Which of 10 crystals that contain nitrogen has an elastic constant C11 of 309 GPa, within 10 GPa? Calculations with PET-OMAD-S in UPET are run for one candidate at a time. The formation energy of every candidate is known from earlier calculations. The following table collects these values.

```
candidate    structure  formation energy (eV/atom)
HfGeN2          P4/mmm                     -0.7237
InBPN              R3m                     -0.2240
ZrHf3N4         P4/mmm                     -1.9473
In2PN            P-4m2                      0.0263
Al4Ga2As3N3       P3m1                     -0.4037
AlCN2         P6_3/mmc                     -0.2583
Hf2NbC2N          I4mm                     -1.2337
TaV2N3             R32                     -1.3655
ScAl2In3N6        P3m1                     -0.7038
YInN2           P4/mmm                     -0.8243
```

In crystals that contain nitrogen, the elastic constant C11 and the formation energy have mostly varied in opposite directions in earlier results. The search relies on this tendency when choosing candidates.

The search starts with AlCN2, which gives 266 GPa. The value falls short of the target, so the search moves to a lower formation energy. The next candidate, ScAl2In3N6, has -0.7038 eV/atom. It yields 233 GPa. The rule of thumb fails for ScAl2In3N6, whose result lies further from the target. Other factors besides the formation energy must play a role. The search proceeds. Since the result is too low, a candidate with a lower formation energy is chosen. Hf2NbC2N has a formation energy of -1.2337 eV/atom and gives 476 GPa. A straight line through the last two results puts the target at a formation energy of about -0.8695 eV/atom. Of the remaining candidates, YInN2 comes nearest, with -0.8243 eV/atom. It gives 312 GPa. This crystal is therefore the one sought, and the search ends.